# Matching a target maximum zone-centre phonon frequency without LO shift within crystals of space group P4/mmm

The task is to find, among 14 crystals of space group P4/mmm, one with a maximum zone-centre phonon frequency without LO shift of 280 cm⁻¹ to within 20 cm⁻¹. I run PET-OMat-S in UPET 0.3.1 for one candidate after another. I list below the known mean nearest-neighbour distance of the candidates, as obtained in earlier calculations.

| candidate | mean nearest-neighbour distance (Å) |
|---|---|
| Ce2AlFeO6 | 2.06 |
| Mn3Zn2In | 2.68 |
| TiCo2W | 2.59 |
| Ba2InAsO6 | 2.15 |
| FeCo2Ni | 2.49 |
| TiTaW2 | 2.78 |
| NaLaAsI | 3.09 |
| Ca2ScSbO6 | 2.12 |
| Zr2AgPt | 2.92 |
| AgAu2Sn | 2.88 |
| Fe5Ni3Pt2 | 2.54 |
| CoIrSi4 | 2.35 |
| GaSnTe2 | 3.09 |
| Zn4As2S | 2.56 |

For crystals of space group P4/mmm, earlier results link a larger mean nearest-neighbour distance to a lower value of maximum zone-centre phonon frequency without LO shift in most cases. I pick candidates with this in mind.

The first candidate is Ca2ScSbO6, with a maximum zone-centre phonon frequency without LO shift of 779 cm⁻¹. Too high, so I move to a larger mean nearest-neighbour distance and pick AgAu2Sn (2.88 Å). The result is 148 cm⁻¹. A straight line through the last two results puts the target at a mean nearest-neighbour distance of about 2.72 Å. Of the candidates left, Mn3Zn2In comes nearest, with 2.68 Å, and it gives 225 cm⁻¹. From the last two results, a linear estimate puts the target at a mean nearest-neighbour distance of about 2.54 Å. Among the remaining crystals, Fe5Ni3Pt2 is closest with 2.54 Å. It gives 269 cm⁻¹. This is the crystal I was looking for, so the search ends here.